At which pressure does the density of LiAl (Fd-3m) come to 1.87 g/cm³, within 0.02 g/cm³? To answer this, PBE calculations are run in GPAW at several settings. Only the settings 0, 4, 8 and 12 GPa can be computed.

The starting point is 0 GPa, and the result there is 1.75 g/cm³. The current result is too low. Since pressure raises the density, the next setting is chosen on the side that corrects this, which is 8 GPa. It gives 1.98 g/cm³. A straight line through the last two runs reaches the target at about 4.2 GPa. The nearest available setting is 4 GPa, which gives 1.88 g/cm³. With this result inside the tolerance, the workflow stops, having used three runs in total.

The table below lists every run described above, in the order in which it was made.

| pressure (GPa) | density (g/cm³) |
|---|---|
| 0 | 1.75 |
| 8 | 1.98 |
| 4 | 1.88 |